The question addressed here was at which shear strain between [0001] and [1-100] the mean nearest-neighbour distance of Zr (hcp) would equal 3.151 Å to within 0.003 Å. It was answered with EAM calculations in LAMMPS 22 Jul 2025. The grid of settings comprised 0, +1.12, +2.25 and +3.38 % only.

The initial setting was 0 %, giving 3.203 Å.
A value that was too high came from the first run, which used an extreme setting. The remaining settings all lay on one side, so +2.25 % was taken next, with a result of 3.168 Å.
The straight line through the previous two runs crossed the target at about +3.3 %. At +3.38 %, the setting nearest to this, the value was 3.151 Å.
With this result inside the tolerance, the search ended.